At what biaxial strain in the (111) plane does the in-plane stress of CsPbBr3 (cubic perovskite) reach -0.213 GPa, to within 0.040 GPa? This question is addressed here by calculations with SCAN in VASP 6.6.1. The set of settings at which calculations were possible is limited to -2, -1, +1 and +2 %.

The first calculation, at -2 %, gives -0.433 GPa. Given that the present result is too low, and given that more stretching needs more tensile stress, the appropriate next setting is +1 %. It gives 0.197 GPa.

The last two results, joined by a straight line, indicate a setting of about -1.0 %. The next run uses the closest available value, -1 %, and gives -0.208 GPa. With this result inside the tolerance, the search is complete after three runs.